At what biaxial strain in the (010) plane does CuBiSe2 (Pmmn) reach a density of 7.669 g/cm³, within 0.008 g/cm³? I worked it out with PBE+D3(BJ) calculations in Quantum ESPRESSO. I can only run the calculations at 0, +0.8, +1.6 and +2.4 %, so the answer has to come from one of those settings.

At 0 % the first calculation gives 7.769 g/cm³. So far the value is too high. We know that stretching a crystal usually lowers its density, so the next setting I tried was +0.8 %. It gave 7.730 g/cm³. A straight line through the last two runs reaches the target at about +2.05 %. The nearest setting I can use is +2.4 %, which gives 7.611 g/cm³. Fitting a straight line to the last two points puts the target near +1.62 %, so I ran the closest available setting, +1.6 %, and got 7.667 g/cm³. That is within the tolerance, so I stopped there.